Using PBE in VASP, we searched for the pressure that brings the lattice parameter b of HfSn3F10 (Pmmm) to 6.4791 Å, with a tolerance of 0.0200 Å. The set of settings we were able to run comprises 0, 3, 6, 9 and 12 GPa and nothing else.

The first run, at 0 GPa, gave 6.8796 Å. Since pressure usually shortens the lattice parameters, and the value found so far was too high, the search shifted to 6 GPa, where the result was 6.6459 Å.

Following a straight line through the previous two results, we expected to meet the target at about 10.3 GPa. The closest available setting, 9 GPa, gave 6.5590 Å. The last two runs, joined by a straight line, point to about 11.8 GPa. At 12 GPa, the nearest setting we could use, the calculation gave 6.4843 Å. The result matches the target of 6.4791 Å within the tolerance, and with four runs made the search was finished.